The volume per atom of In4As3P (P-43m) was to be brought to 27.644 Å³, within 0.020 Å³, by choosing the strain along [111] under uniaxial stress. Each run used r2SCAN in VASP. Runs were possible only at -0.8, 0, +0.8 and +1.6 %.

A first calculation at 0 % returned 27.774 Å³. It is known that stretching a crystal usually gives it more volume. Because the current value was too high, -0.8 % was chosen next. It gave 27.654 Å³. This met the target: at -0.8 % the result was 27.654 Å³, after two runs.